This section determines the share of P replaced by As at which the volume per atom of GaIn5P6 (Pm) reaches 26.1 Å³, within 0.1 Å³, using LDA calculations in VASP 6.6.1. Calculations are available only at the settings 0, 33.3, 50, 83.3 and 100 %.

A first calculation at 100 % yields 26.6 Å³. The value from the first run, made at the end of the available range, is too high. The search accordingly moves to the settings that remain on one side, beginning with 50 %, which gives 25.2 Å³. A linear estimate from the last two results places the target near 82 %. The closest setting available, 83.3 %, yields 26.1 Å³. This satisfies the tolerance, which concludes the search.